Objective: identify which of 11 crystals that contain arsenic has a band gap of 1.207 eV, within 0.070 eV. The band gap is calculated with MS2 in GPAW 26.7.0, one candidate at a time. Before these calculations, all structures had been relaxed with PBEsol.

Known mean atomic mass for all candidates:

```
candidate      structure  mean atomic mass (u)
AlBBiAs              R3m                  80.4
AlGa2As3              Cm                  65.2
AlGa2InAs4            Pm                  72.6
Li2Mg2AsP          P-4m2                  28.1
In3SbAs2            P3m1                 102.7
LiMgAs      half-Heusler                  35.4
CeIrAs          P6_3/mmc                 135.8
NaAsSe2               Cm                  64.0
Ca3Ag3As2P         P-62m                  69.4
K5AuAs2         P6_3/mmc                  67.8
K4ZnAsP              R3m                  46.8
```

The choice of candidate follows a trend seen in earlier results for crystals that contain arsenic. There, a higher mean atomic mass mostly comes with a smaller band gap. The search starts with Ca3Ag3As2P, which gives 0.000 eV. The last value is too low. Moving to a lower mean atomic mass, the next candidate is Li2Mg2AsP, with 28.1 u. It gives 1.625 eV. Joining the last two results by a straight line gives a mean atomic mass of roughly 38.7 u for the target. The closest candidate left is LiMgAs, with 35.4 u. It gives 1.647 eV. Against the rule of thumb, LiMgAs moved the result away from the target. The mean atomic mass does not determine the outcome alone. The search goes on. Since the value exceeds the target, NaAsSe2 is chosen next for its higher mean atomic mass of 64.0 u. Result: 0.768 eV. A straight line through the last two results places the target at a mean atomic mass of about 49.7 u. Of the remaining candidates, K4ZnAsP is nearest, at 46.8 u, and gives 1.254 eV. Result accepted: K4ZnAsP, with 1.254 eV. This meets the target of 1.207 eV after five runs.